The aim was to find the biaxial strain in the (100) plane at which the volume per atom of PtS (P4_2/mmc) reached 18.48 Å³, within 0.01 Å³. This was done with PBEsol calculations in SIESTA. Only the settings 0, +0.5, +1 and +1.5 % were available for the runs.

The first run, at +1 %, gave 18.56 Å³. Because stretching a crystal usually gives it more volume, and the value obtained so far was too high, the appropriate next setting was 0 %. It gave 18.38 Å³.

Drawing a straight line through the last two results placed the target near +0.56 %. The closest setting available was +0.5 %, and it gave 18.48 Å³. That value was close enough to 18.48 Å³, and no further runs were made. In total the search took three runs.